Calculations with PBEsol in VASP are used, one candidate at a time, to find which of 8 crystals of space group Cmmm has a mean nearest-neighbour distance of 1.784 Å to within 0.030 Å.

Listed below is the mean atomic mass of each candidate, which is already known.

\begin{tabular}{lr}
\hline
candidate & mean atomic mass (u) \\
\hline
CoNiPt2 & 127 \\
HfGeO4 & 53 \\
MoSnO4 & 46 \\
Al4NiCuPt2 & 78 \\
MnCo2Pt5 & 144 \\
NbPO4 & 31 \\
La4NiCuO8 & 58 \\
Ti2CN & 30 \\
\hline
\end{tabular}

As earlier results for crystals of space group Cmmm show, those with a higher mean atomic mass tend to have a larger mean nearest-neighbour distance, which serves as a guide in choosing candidates.

A first calculation for MnCo2Pt5 yields 2.675 Å. Next comes NbPO4, chosen for its lower mean atomic mass of 31 u because the last result was too high, and it yields 1.763 Å. This crystal is therefore the one that was sought.